At which biaxial strain in the (001) plane does the volume per atom of CuO (P4_2/mmc) reach 11.183 Å³, within 0.020 Å³? Calculations with PBE in CP2K answer this. Runs can be performed at -1.5, -0.75, 0, +0.75 and +1.5 % and at no other setting.

Starting at -0.75 % gives 11.303 Å³.

The current value is too high. It is known that stretching a crystal usually gives it more volume, so the search moves to -1.5 % and obtains 11.194 Å³. The target 11.183 Å³ is met within the tolerance, which ends the search after two runs.